You wanted to know what biaxial strain in the (0001) plane brings the maximum zone-centre phonon frequency without LO shift of Zn3CdSeS3 (P3m1) to 312.2 cm⁻¹, give or take 0.7 cm⁻¹. I ran PET-OMat-S calculations in UPET to find out. The calculations can only be run at 0, +1.5, +3 and +4.5 %.

To begin with I did a run at +4.5 % and got 309.0 cm⁻¹. The first run used a setting at one end of the range, and its result was too low. That leaves only the settings on one side, so I tried +3 % next, which gave 312.6 cm⁻¹. That falls within the tolerance, so no further runs were needed. Exactly 312.2 cm⁻¹ would, by interpolation between the runs, correspond to about +3.17 %.